# Searching crystals of three elements for a wanted minimum direct gap

In this part we want to find which of 12 crystals of three elements has a minimum direct gap of 4.4 eV, within 0.1 eV. The minimum direct gap is calculated for one candidate at a time with optB88-vdW in SIESTA. For the crystal structures we relied on a previous relaxation done with HSE06. Here is the mean atomic mass of each candidate, which is known before the search starts.

| candidate | structure | mean atomic mass (u) |
|---|---|---|
| CsCaI3 | Cmcm | 111 |
| Ca2SnO4 | Pbam | 38 |
| SiGeO4 | I-4 | 27 |
| GeSnO4 | I-4 | 43 |
| ZnSiO3 | R-3 | 28 |
| V2Zn2O7 | C2/m | 31 |
| GaCuTe2 | I-42d | 97 |
| CsBaI3 | Cmcm | 130 |
| CsPbI3 | Cmcm | 144 |
| TiGeO4 | I-4 | 31 |
| CsSnI3 | Cmcm | 126 |
| GeCO4 | I-4 | 25 |

Among crystals of three elements, earlier results show that a smaller minimum direct gap is mostly found where the mean atomic mass is higher. This guided our choice.

For GeSnO4, our first candidate, we get a minimum direct gap of 3.2 eV.

The value is below the target, so we picked GeCO4, which has a lower mean atomic mass (25 u). Its result is 5.5 eV.

The result is too high. Ca2SnO4, with a mean atomic mass of 38 u, is a candidate with a higher mean atomic mass, and it gives 2.9 eV.

This is lower than we want, so we went to SiGeO4, whose mean atomic mass of 27 u is lower. We get 5.1 eV.

This is too high, so next we tried a crystal with a higher mean atomic mass: V2Zn2O7, whose mean atomic mass is 31 u. It gives 2.7 eV.

That falls short of the target. Moving to a lower mean atomic mass, we tried ZnSiO3 at 28 u, which gives 4.4 eV.

That is close enough, so this is the one.